Which of 17 films with (10-10) faces has an ionisation energy of 6.36 eV, within 0.10 eV? We calculate the ionisation energy with HSE06@PBE in GPAW 26.7.0, one candidate at a time. The structures come from an earlier relaxation with PBEsol. Previous calculations supply the band gap for all candidates, which the table shows.

| candidate | crystal structure | film | band gap (eV) |
|---|---|---|---|
| InN(10-10) | – | 12 Å, In at the surface | 0.701 |
| ZnSe(10-10) | wurtzite | 6.9 Å | 2.861 |
| AlN(10-10) | wurtzite | 13.5 Å | 3.969 |
| Ba3ICl5(10-10) | – | 14 Å, I at the surface | 4.610 |
| Sn3Te2Se(10-10) | P-3m1 | 15.1 Å | 0.273 |
| PbSnS2(10-10) | R-3m | 5.9 Å | 0.980 |
| LiGaS2(10-10) | P-3m1 | 18.3 Å | 2.237 |
| CdTe(10-10) | P3_121 | 9.1 Å | 1.282 |
| BeO(10-10) | wurtzite | 11.7 Å | 7.326 |
| SiC(10-10) | wurtzite | 5.3 Å, H-capped | 4.444 |
| AlAs(10-10) | wurtzite | 13.9 Å | 2.146 |
| Ga5InN6(10-10) | P31m | 9.7 Å | 2.640 |
| MgSe(10-10) | wurtzite | 11.0 Å | 3.589 |
| BaCl2(10-10) | P-62m | 13.9 Å | 6.060 |
| SiGe3(10-10) | P6_3mc | 13.7 Å, H-capped | 1.249 |
| MgZnO2(10-10) | R-3m | 3.5 Å | 3.073 |
| CdHgS2(10-10) | P6_3mc | 10.8 Å | 1.494 |

Earlier results on films with (10-10) faces point to a trend: where the band gap is larger, the ionisation energy is mostly higher. This trend guides the choice.

We start with MgSe(10-10), whose ionisation energy comes out at 6.88 eV.

Too high. A smaller band gap should help, so we try ZnSe(10-10) (2.861 eV) and get 6.34 eV.

This is the crystal we are looking for, so the search stops here.